# The maximum zone-centre phonon frequency without LO shift of crystals that contain indium and the search for a target value

Search over 11 crystals that contain indium for a maximum zone-centre phonon frequency without LO shift of 632.1 cm⁻¹ within 20.0 cm⁻¹. Method: MACE-MPA-0 in MACE 0.3.16, one candidate per run.

Already available for all candidates is the mean atomic mass:

```json
[
  {"candidate": "AlGaIn3P5 (Cm)", "mean atomic mass (u)": 59.6},
  {"candidate": "In2WB2 (Imm2)", "mean atomic mass (u)": 87.0},
  {"candidate": "Al2InN3 (Cmc2_1)", "mean atomic mass (u)": 35.1},
  {"candidate": "GaInAsN (R3m)", "mean atomic mass (u)": 68.4},
  {"candidate": "Al2GaIn2P5 (Cm)", "mean atomic mass (u)": 50.8},
  {"candidate": "InAlN2 (Pmn2_1)", "mean atomic mass (u)": 42.5},
  {"candidate": "Sc2InN3 (P-3m1)", "mean atomic mass (u)": 41.1},
  {"candidate": "InSb (zinc blende)", "mean atomic mass (u)": 118.3},
  {"candidate": "ScIn3Cd2O8 (R-3m)", "mean atomic mass (u)": 53.0},
  {"candidate": "Al3GaIn2Sb6 (Cm)", "mean atomic mass (u)": 92.6},
  {"candidate": "Zn2GaIn3O8 (R-3m)", "mean atomic mass (u)": 48.1}
]
```

Among crystals that contain indium, a higher mean atomic mass has mostly gone with a lower maximum zone-centre phonon frequency without LO shift in earlier results, and the choice follows this.

For InAlN2, tried first, the maximum zone-centre phonon frequency without LO shift comes out at 702.5 cm⁻¹.

The result is too high. ScIn3Cd2O8, with the higher mean atomic mass of 53.0 u, follows and gives 573.6 cm⁻¹.

The last two results, joined by a straight line, point to a mean atomic mass near 48.2 u. Zn2GaIn3O8, at 48.1 u, comes nearest and gives 578.9 cm⁻¹.

No remaining candidate lies in the required mean atomic mass window of 42.5 u to 48.1 u, which follows from the results and the rule that guided the search. The search therefore stops here, after three runs. Closest was Zn2GaIn3O8, at 578.9 cm⁻¹.